Target: a mean nearest-neighbour distance of 2.970 Å for NaInTe2 (I4/mcm), to within 0.002 Å. Variable: pressure. Calculations: r2SCAN, VASP. Calculations are available only at 0, 0.5, 1 and 2 GPa.

The first run, at 0 GPa, gives 3.010 Å. The result is too high. The next setting, 0.5 GPa, was taken on the side indicated by the fact that pressure usually brings the atoms closer together. It gave 2.999 Å.

A straight line through the last two results puts the target near 1.82 GPa. At 2 GPa, the nearest setting available, the value is 2.970 Å. This meets the target within the tolerance. No further runs were made.